**Finding the pressure that gives SiGe (zinc blende) the linear thermal expansion coefficient at 300 K we want**

At which pressure does SiGe (zinc blende) reach a linear thermal expansion coefficient at 300 K of 3.1 ×10⁻⁶/K, within 0.1 ×10⁻⁶/K? I worked this out with PET-OMAD-S calculations in UPET. The setup allows runs at 0, 1.5, 3, 4.5 and 6 GPa, but not at any other setting.

The first run, at 0 GPa, gave 3.7 ×10⁻⁶/K.

After the first result came back too high at an end of the range, the search could only go one way. 1.5 GPa was next in line and returned 3.1 ×10⁻⁶/K. This lands close enough to the target of 3.1 ×10⁻⁶/K, and the search ended after two runs.